# Identifying a candidate with the required density among crystals that contain oxygen

Among 12 crystals that contain oxygen, one is sought whose density equals 2.00 g/cm³ to within 0.20 g/cm³. Calculations with SevenNet-0+D3(BJ) in SevenNet are made for a single candidate at a time.

The table below lists the known mean atomic mass of each candidate.

```
candidate	structure	mean atomic mass (u)
SrCaZr2O6	Cmmm	40.6
LiTaO3	R3c	47.2
NbBiO4	P2/c	61.0
Rb4AlGa3O8	P-4m2	44.1
SiO2	I-42d	20.0
SiCO4	F-43m	17.3
SnSiO4	C222_1	35.1
ZrHfTiGeO8	I-4	43.2
LuScSi2O7	C2	35.3
Al4SiSnO10	Amm2	25.9
ScGa2BiO6	R3	48.9
LaScO3	I4/mcm	46.4
```

Previous results show a tendency, within crystals that contain oxygen, for a higher mean atomic mass to go with a higher density. This informs the order in which candidates are examined. First to be calculated is NbBiO4, with a density of 7.53 g/cm³. This is too high, so a crystal with a lower mean atomic mass comes next: Al4SiSnO10, whose mean atomic mass is 25.9 u. It gives 4.21 g/cm³. Since the result is above the target, SiCO4 is chosen next for its lower mean atomic mass of 17.3 u. Its result is 2.12 g/cm³. SiCO4 meets the target with 2.12 g/cm³, after three runs.